At which biaxial strain in the (001) plane does the volume per atom of Si2GeO6 (C2) reach 13.488 Å³, within 0.030 Å³? We answer this with rigid-ion Morse calculations in LAMMPS. The available settings are -1, -0.5, 0, +0.5 and +1 %. No other settings can be run.

At 0 %, the first run gives 13.742 Å³. So far the result is too high. We know that stretching a crystal usually gives it more volume. This points to -0.5 %, which gives 13.615 Å³. A straight line through the last two runs reaches the target near -1.00 %. The closest available setting is -1 %, which gives 13.491 Å³. That matches 13.488 Å³ within the tolerance, and the search is done.

The table below lists all runs in the order they were made.

\begin{tabular}{lr}
\hline
strain (\%) & volume per atom (Å³) \\
\hline
0 & 13.742 \\
-0.5 & 13.615 \\
-1 & 13.491 \\
\hline
\end{tabular}